This section searches 11 crystals of space group P3 for a band gap of 5.1 eV, within 0.2 eV. Each candidate is calculated in turn with PBE in GPAW 26.7.0.

Earlier calculations give the mean nearest-neighbour distance for every candidate. They are listed below.

```
candidate      mean nearest-neighbour distance (Å)
Si3Ge                                       2.3798
ZrSi3O8                                     1.6600
Ge7Pb5                                      2.6465
TiSi3O8                                     1.6492
Na3Sc3Ag6AsP5                               2.6722
Ge7Sn5                                      2.5988
RbKAl2Ge2O8                                 1.9520
HfSi3O8                                     1.6598
K4TaSbO6                                    2.2059
Si5Ge7                                      2.4124
Hf3W2MoN6                                   2.0977
```

The choice of candidates is guided by earlier results. For crystals of space group P3, those with a larger mean nearest-neighbour distance mostly have a smaller band gap.

1. RbKAl2Ge2O8 is calculated first. It gives 3.6 eV.
2. This result is too low. A crystal with a smaller mean nearest-neighbour distance is therefore next. This is ZrSi3O8, with a mean nearest-neighbour distance of 1.6600 Å. It gives 5.1 eV.

This value is close enough to the target. No further crystal is checked.